Among 13 crystals of space group P-3m1, we look for an elastic constant C33 of 65.21 GPa, to within 1.00 GPa, running rVV10 in the unnamed plane-wave code for one candidate after another.

Listed below is the mean nearest-neighbour distance for each candidate, taken from earlier calculations.

| candidate | mean nearest-neighbour distance (Å) |
|---|---|
| Co2CCl2 | 2.19 |
| Ga2CoS4 | 2.31 |
| In2GeBi2Te7 | 3.06 |
| Sc2Ge2Se5 | 2.76 |
| MgH2O2 | 1.20 |
| NbSn3S8 | 2.56 |
| ZrPt3S8 | 2.45 |
| BiTe | 3.16 |
| MnGa2S4 | 2.32 |
| Sc4GeTe7 | 2.92 |
| NiH2O2 | 1.20 |
| GeBi2Sb2Te7 | 3.10 |
| NbPt3S8 | 2.45 |

Earlier results for crystals of space group P-3m1 show that those with a larger mean nearest-neighbour distance mostly have a lower elastic constant C33. This guides the choice.

With NbPt3S8 as the starting point, the result is 36.49 GPa. With the value too low, NiH2O2 is tried next for its smaller mean nearest-neighbour distance of 1.20 Å. Result: 65.47 GPa. That matches the target of 65.21 GPa, so this is the crystal the search was looking for. Total: two runs.